To establish the biaxial strain in the (0001) plane at which the volume per atom of CsKCl2 (R-3m) equaled 35.30 Å³ to within 0.02 Å³, a series of PBEsol calculations was run in VASP 6.6.1. Only the settings -0.5, 0, +0.5 and +1 % were available for the calculations.

A first calculation was performed at 0 % and yielded 35.48 Å³.

The result was too high, so the next setting was taken on the side indicated by the relation that stretching a crystal usually gives it more volume. -0.5 % was then calculated, giving 35.31 Å³. The result was accordingly accepted as matching the target of 35.30 Å³, and the search was stopped.